The aim here is to find the biaxial strain in the (11-20) plane at which the longitudinal speed of sound of BP (wurtzite) reaches 11.144 km/s, within 0.020 km/s. This is done with calculations using PBEsol in Quantum ESPRESSO. Calculations can only be carried out at the following settings: 0, +0.8, +1.6 and +2.4 %.

The first run, at 0 %, gives 11.367 km/s. Since the first result was too high and it came from the setting at the very end of the range, the search had to move in the only direction left. This led to +1.6 %, which gave 11.131 km/s. This meets the target of 11.144 km/s within the tolerance, and the search ends.